Aim: find among 11 crystals that contain lead one whose formation energy is -0.759 eV/atom, within 0.080 eV/atom. Candidates are run one by one with r2SCAN+rVV10 in the unnamed code. Values of mean nearest-neighbour distance already calculated for the candidates:

| candidate | structure | mean nearest-neighbour distance (Å) |
|---|---|---|
| CaZr2PbO6 | Cmmm | 2.1804 |
| ZrTiPb2O6 | R3m | 2.0546 |
| Cs2MgPbBr6 | Pmm2 | 2.9365 |
| Pb3TeS2 | I4/mmm | 2.9623 |
| PbS | rock salt | 2.9707 |
| BePbS2 | I4/mcm | 2.3874 |
| CaWPb2O6 | I4/m | 2.0905 |
| TaAlPb2O6 | Fm-3m | 2.0982 |
| CdPbO3 | R-3 | 2.1603 |
| ZnPbSe2 | P3m1 | 2.5630 |
| Pb6Te3Se2S | Pmm2 | 3.0745 |

Previous results suggest that, for crystals that contain lead, the formation energy is mostly higher where the mean nearest-neighbour distance is larger. Candidates are picked with this in mind. The calculation for Cs2MgPbBr6, the first candidate, gives -1.836 eV/atom. Below target, hence a candidate with a larger mean nearest-neighbour distance: Pb6Te3Se2S, with 3.0745 Å, giving -0.568 eV/atom. On a straight line through the last two results, the target would lie at a mean nearest-neighbour distance of roughly 3.0537 Å. Among the remaining candidates PbS comes closest, with 2.9707 Å. It gives -0.736 eV/atom. This crystal meets the target of -0.759 eV/atom, so no further candidates need checking.